Target minimum direct gap among crystals that contain sulfur

Which of 8 crystals that contain sulfur has a minimum direct gap of 0.412 eV, within 0.020 eV? Candidates are calculated one at a time with optB88-vdW in VASP. Geometries were relaxed with PBEsol in a preceding step.

The mean atomic mass is available for all candidates beforehand:

```
candidate	mean atomic mass (u)
SrGeS3 (R3m)	51.3
Cd5TeSe2S2 (I-4m2)	91.2
HfSn3S8 (R-3m)	65.9
NaNbSO2 (P4/mmm)	36.0
Cd2Sn2SeS3 (Cm)	79.7
Li4SiCS6 (C2)	21.7
Cd3SeS2 (P3m1)	80.1
Pb2SeS (P4/mmm)	131.4
```

Among crystals that contain sulfur, earlier results show that a higher mean atomic mass mostly goes with a smaller minimum direct gap. This guides the choice of candidates.

The search starts with Pb2SeS, whose minimum direct gap comes out as 0.192 eV.

To raise the result, Cd5TeSe2S2 is tried, with a lower mean atomic mass of 91.2 u. It gives 0.413 eV.

The search stops here, since this crystal matches 0.412 eV.